This entry tracks a search over share of S replaced by Se for SrS (rock salt). The target is a band gap of 2.23 eV within 0.01 eV, and each run uses PBE in VASP. Of all possible settings, only 0, 25, 50, 75 and 100 % can be used in a run.

Starting point 25 % yields 2.42 eV. That is too high, and one run does not show which way to move, so a second run goes at 75 %. It gives 2.29 eV.

Drawing a straight line through the two latest results puts the target at about 98 %, so 100 % is used as the nearest available setting. Result: 2.23 eV. That is within tolerance, so the search stops here.